The task is to find the pressure giving CaF2 (fluorite) a minimum direct gap of 7.480 eV, to within 0.020 eV. Runs are done with PBEsol in GPAW. Runs are possible only at 0, 2, 4 and 8 GPa.

Run 1 at 2 GPa gives 7.607 eV. Too high. One point gives no direction, so the second run is at 8 GPa, giving 7.949 eV. A linear estimate from the last two runs puts the target near -0.2 GPa. We run at 0 GPa, the closest available setting, and get 7.474 eV. The result meets the target of 7.480 eV within tolerance, and the search is complete.